Goal of this workflow: among 8 crystals with the cubic Laves structure, find one whose density of states near the Fermi level is within 0.04 states/eV per atom of 1.22 states/eV per atom. The candidates are calculated one at a time in CP2K 2026.2 at the PBE level. For reference, the candidates and their volumes per atom from earlier calculations are:

| candidate | volume per atom (Å³) |
|---|---|
| Ru2Mo | 15.179 |
| TaCu2 | 13.897 |
| In2Bi | 29.934 |
| Au2Bi | 22.028 |
| CaPt2 | 19.102 |
| BaAl2 | 26.057 |
| CaAl2 | 21.437 |
| TaRu2 | 15.669 |

Among crystals with the cubic Laves structure, a larger volume per atom has mostly gone with a lower density of states near the Fermi level in earlier results, and the search uses this to choose candidates.

First up is Ru2Mo. The calculation gives a density of states near the Fermi level of 1.42 states/eV per atom.

The result is above the target. Next is CaPt2, whose volume per atom is larger at 19.102 Å³, and it comes out at 0.71 states/eV per atom.

Drawing a straight line through the two latest results, we expect the target near a volume per atom of 16.284 Å³. The closest remaining candidate is TaRu2 (15.669 Å³), which gives 1.23 states/eV per atom.

The result lies within the tolerance, which makes this crystal the answer.